### Finding the biaxial strain in the (001) plane that gives CaMgHfGe2 (Cmmm) the volume per atom we want

Which biaxial strain in the (001) plane gives CaMgHfGe2 (Cmmm) a volume per atom of 19.70 Å³, to within 0.05 Å³? We find out by calculating with PBEsol in VASP. The settings we can actually compute are -2, -1, 0, +1 and +2 %, and that is the full list.

We begin with 0 %, which gives 20.19 Å³. Right now we are too high. Here the physics helps: stretching a crystal usually gives it more volume. That points us to -2 %, which gives 19.67 Å³. This one lands close enough to 19.70 Å³, inside the tolerance, and the search ends. Interpolating between our runs, exactly 19.70 Å³ lies at about -1.88 %.